Which of 10 crystals of two elements has a maximum zone-centre phonon frequency without LO shift of 548.28 cm⁻¹, within 10.00 cm⁻¹? The maximum zone-centre phonon frequency without LO shift is calculated with HSE06 in the unnamed code, one candidate at a time. For each candidate, the table lists the volume per atom obtained in earlier calculations.

| candidate | volume per atom (Å³) |
|---|---|
| Rh7Sn (Fm-3m) | 14.16 |
| BN (wurtzite) | 5.83 |
| NbAu3 (P4/mmm) | 17.41 |
| ZnO (wurtzite) | 11.94 |
| NiS (NiAs type) | 13.01 |
| Li2O (antifluorite) | 7.94 |
| ZrGa2 (Cmcm) | 18.35 |
| NbAu2 (P6/mmm) | 17.06 |
| Na3N (ReO3 type) | 25.96 |
| Nb4W5 (P-3m1) | 16.55 |

For crystals of two elements, earlier results suggest that a larger volume per atom usually comes with a lower maximum zone-centre phonon frequency without LO shift, so the choice follows that trend.

We start with Rh7Sn, which gives 258.77 cm⁻¹. The value is too low. Moving to a smaller volume per atom, we calculate BN, whose volume per atom is 5.83 Å³, and obtain 1155.94 cm⁻¹. A straight line through the last two results puts the target at a volume per atom of about 11.47 Å³. Of the remaining candidates, ZnO comes nearest (11.94 Å³) and gives 548.98 cm⁻¹. This matches the target of 548.28 cm⁻¹ within the tolerance. The crystal sought has been found.